I had 12 crystals that contain indium and wanted one with a Fermi velocity of 6.8 ×10⁵ m/s, give or take 0.4 ×10⁵ m/s. Using PBEsol in GPAW, I calculated the Fermi velocity for one candidate after another. For each candidate, the mean nearest-neighbour distance is known from earlier calculations. Here are the values.

```
candidate              mean nearest-neighbour distance (Å)
InP (NiAs type)                                       2.74
InPb2 (I4/mmm)                                        3.31
BaIn (CsCl type)                                      3.62
InCdGe (half-Heusler)                                 2.87
InCd3 (Cu3Au type)                                    3.13
InCo2Ni (I4/mmm)                                      2.59
GaInTe2 (R-3m)                                        2.96
InSb (CsCl type)                                      3.22
InPb (CsCl type)                                      3.30
InHg3 (I4/mmm)                                        3.07
AlInSi (half-Heusler)                                 2.76
InCoAu2 (P3m1)                                        2.70
```

Earlier results offer a useful hint for crystals that contain indium. Those with a larger mean nearest-neighbour distance mostly also have a higher Fermi velocity, so I chose with that in mind.

The search opens with InCo2Ni, whose Fermi velocity turns out to be 2.2 ×10⁵ m/s.

That is too low, so next comes a crystal with a larger mean nearest-neighbour distance: GaInTe2, with 2.96 Å. It gives 9.4 ×10⁵ m/s.

A straight line through the last two results puts the target at a mean nearest-neighbour distance of about 2.83 Å. Of the remaining candidates, InCdGe comes nearest (2.87 Å), and it gives 8.6 ×10⁵ m/s.

Drawing a straight line through the last two results, I expect the target near a mean nearest-neighbour distance of 2.67 Å. The closest candidate left is InCoAu2, at 2.70 Å, which gives 2.8 ×10⁵ m/s.

Fitting a straight line to the last two results suggests a mean nearest-neighbour distance of about 2.82 Å. The nearest remaining candidate, AlInSi with 2.76 Å, gives 9.7 ×10⁵ m/s.

That is too high, so next comes a crystal with a smaller mean nearest-neighbour distance: InP, with 2.74 Å. It gives 6.8 ×10⁵ m/s.

At 6.8 ×10⁵ m/s, InP hits the target. I needed six runs to get there.